Finding the biaxial strain in the (001) plane that gives Ba2LaCu3O7 (Pmmm) a chosen volume per atom

For Ba2LaCu3O7 (Pmmm), the question is which biaxial strain in the (001) plane gives a volume per atom of 14.119 Å³ within 0.020 Å³. It is answered with CHGNet 0.3.0 calculations, run in the chgnet package. The choice is limited to -1.6, -0.8, 0, +0.8 and +1.6 %, since these are the only settings at which runs can be made.

A first run is made at 0 %. It gives 14.230 Å³.
Here the value is too high, and stretching a crystal usually gives it more volume. This points to -1.6 % as the next setting, which yields 14.021 Å³.
Drawing a straight line through the two latest points puts the target at roughly -0.85 %. At -0.8 %, the nearest available setting, the result is 14.132 Å³.
This is close enough to the target to fall within the tolerance, and the search finishes with three runs.